Suppose we need Ge2SnTe2Se (P3m1) with a mean nearest-neighbour distance of 2.8319 Å, within 0.0020 Å. Which biaxial strain in the (0001) plane achieves this? Calculations with PBEsol in GPAW 26.7.0 will tell. Calculations are available only at the following settings: -1.5, -0.75, 0, +0.75 and +1.5 %.

To start, we try +1.5 %, which gives 2.8614 Å. So far the result is too high. We know that stretching a crystal usually moves its atoms apart. Following that, the next run uses 0 % and yields 2.8405 Å.

A straight line through the last two runs reaches the target at about -0.62 %. The nearest available setting is -0.75 %, which gives 2.8308 Å. We have reached the target of 2.8319 Å within the tolerance, so we stop.

The table below lists every run described above, in the order in which it was made.

| strain (%) | mean nearest-neighbour distance (Å) |
|---|---|
| 1.5 | 2.8614 |
| 0 | 2.8405 |
| -0.75 | 2.8308 |